### Search over biaxial strain in the (001) plane for a chosen volume per atom of NiSi (P2_13)

Target: a volume per atom of 11.59 Å³ for NiSi (P2_13), within 0.01 Å³. Calculations with PBE in VASP search over biaxial strain in the (001) plane. The search is limited to runs at -1, 0, +1 and +2 %.

Run one: 0 %, with 11.53 Å³.

The value so far is too low. Since stretching a crystal usually gives it more volume, the next run uses +1 %, which gives 11.59 Å³.

This is within tolerance of the target, 11.59 Å³, and the search ends after two runs.